For 12 crystals of space group Pmmm, the aim was to find one with a longitudinal speed of sound of 7.161 km/s, within 0.100 km/s. The longitudinal speed of sound was obtained one candidate at a time, with PET-OMat-S in UPET. For each candidate the mean nearest-neighbour distance was known beforehand from earlier calculations, as shown in the following table.

| candidate | mean nearest-neighbour distance (Å) |
|---|---|
| Co2CuPt | 2.485 |
| YSc2InN4 | 2.316 |
| Al3Co4Ge | 2.455 |
| Ti2TaRuO8 | 1.981 |
| NbCr3C4 | 2.052 |
| Hf2TiVO8 | 1.995 |
| VCr3N4 | 2.048 |
| HfTaGa4 | 2.648 |
| Ti2TaVO8 | 1.974 |
| SrCaAsCl | 2.919 |
| Co2NiPt | 2.465 |
| V2GePb | 2.708 |

For crystals of space group Pmmm, a larger mean nearest-neighbour distance has been found in earlier results to go mostly with a lower longitudinal speed of sound. The choice was guided by this. The first calculation was done for HfTaGa4 and gave a longitudinal speed of sound of 4.165 km/s. Too low, so the search moved to a smaller mean nearest-neighbour distance, choosing Hf2TiVO8 at 1.995 Å. It gave 7.130 km/s. This agrees with the target of 7.161 km/s within the tolerance, and the search was concluded with this crystal. In total, two runs were made.